Which of the crystals that contain antimony meets a target elastic constant C12

We look for the crystal among 9 crystals that contain antimony whose elastic constant C12 is 44.9 GPa, within 1.0 GPa, and calculate the elastic constant C12 of one candidate at a time with PBEsol in VASP.

Previous calculations fix the mean nearest-neighbour distance of every candidate. The table below gathers these results.

```
candidate,structure,mean nearest-neighbour distance (Å)
Ga4Sb2AsP,P3m1,2.49
GaInSbP,P4mm,2.59
GaSbP6,R3m,2.32
CuSbN2,I-42d,2.04
In5Sb3As2,R3m,2.72
Ga6Sb2AsP3,P3m1,2.42
KLi2Sb,Heusler,3.09
Al2Ga2SbAs3,P-4m2,2.49
InB4Sb4P,I-4,2.19
```

The choice follows a trend from earlier results for crystals that contain antimony: those with a larger mean nearest-neighbour distance mostly have a lower elastic constant C12.

For the first candidate, CuSbN2, the calculation gives 124.0 GPa. That is too high, so the next candidate has a larger mean nearest-neighbour distance: In5Sb3As2, at 2.72 Å. It gives 33.3 GPa. A linear estimate calls for a mean nearest-neighbour distance of about 2.63 Å. The nearest candidate still untried is GaInSbP, at 2.59 Å, and its result is 44.8 GPa. This crystal is the one the search looks for, so the search ends.